I wanted to find the biaxial strain in the (0001) plane at which the maximum zone-centre phonon frequency without LO shift of NiAs (NiAs type) reaches 294.6 cm⁻¹, within 0.8 cm⁻¹, using r2SCAN calculations in VASP 6.6.1. Only the settings 0, +0.75, +1.5 and +2.25 % are open to me for calculations.

At 0 %, the first result was 285.0 cm⁻¹. I started at the end of the available range and got a value that was too low. That leaves only the settings on one side, and I continued with +1.5 %, which gave 294.9 cm⁻¹. The result lies within the tolerance of the target, so no further runs are needed.